At which strain along [0001] under uniaxial stress does K3NaCr2O8 (P-3m1) have a maximum zone-centre phonon frequency without LO shift of 971.6 cm⁻¹, within 0.6 cm⁻¹? The calculations below, done with PBE in VASP, answer this. The available settings for runs are -3, -2, -1 and 0 %, and no others.

Starting at 0 % gives 958.8 cm⁻¹. With the first run at the limit of the range giving a value that was too low, every remaining setting lies on one side of it. Next in line was −2 %, which gave 966.1 cm⁻¹. Drawing a straight line through the last two results puts the target near −3.5 %. I ran the nearest setting, −3 %, and got 971.2 cm⁻¹. This lies within the tolerance of the target, which ends the search.

For reference, the full list of runs, oldest first:

| strain (%) | max. phonon at Γ, no LO shift (cm⁻¹) |
|---|---|
| 0 | 958.8 |
| −2 | 966.1 |
| −3 | 971.2 |